We look for the biaxial strain in the (001) plane that brings the volume per atom of CsCaF3 (cubic perovskite) to 17.555 Å³, to within 0.050 Å³, with PBEsol calculations run in Quantum ESPRESSO 7.5. No setting other than -2, -1, 0, +1 and +2 % can be run.

The first run, at 0 %, gives 18.062 Å³.

So far the result is too high, and stretching a crystal usually gives it more volume. The search therefore moves to −1 % and obtains 17.793 Å³.

A straight line through the last two results points to roughly −1.9 %. We take −2 %, the nearest setting available, and get 17.531 Å³.

That meets the target 17.555 Å³ within the tolerance. Search complete after three runs.